## Progress on matching a set net spin moment per atom among crystals that contain niobium

Using rSCAN in VASP, we searched among 10 crystals that contain niobium for one whose net spin moment per atom is 0.28 μB, allowing a deviation of 0.01 μB, and calculated the candidates one by one. Before these calculations, the crystal structures had been relaxed with PBEsol.

For each of the candidates, the density of states near the Fermi level is available from previous calculations, as shown below.

| candidate | structure | DOS within 0.2 eV of the Fermi level (states/eV per atom) |
|---|---|---|
| ZrNbVN3 | Imm2 | 0.397 |
| Nb3Co3SiGe2 | P-62m | 0.664 |
| NbRuO4 | Cmmm | 0.539 |
| Nb4CrN5 | P-6m2 | 0.235 |
| TiNbO4 | I-4m2 | 0.446 |
| NbCr2AlSe6 | R3 | 0.249 |
| TiNbCrN3 | P3m1 | 0.342 |
| TiNb2O6 | P-3m1 | 0.928 |
| Nb2VN3 | Immm | 0.426 |
| NbFeCoSi | F-43m | 0.217 |

For crystals that contain niobium, previous results indicate that the net spin moment per atom tends to be smaller where the density of states near the Fermi level is higher, and the choice of the next candidate followed this trend.

The search opened with NbCr2AlSe6, which gave 0.40 μB. Since the value lay above the target, the next candidate was Nb2VN3, which has a higher density of states near the Fermi level of 0.426 states/eV per atom, and its calculation returned 0.27 μB. That matches the target of 0.28 μB, and the search was complete.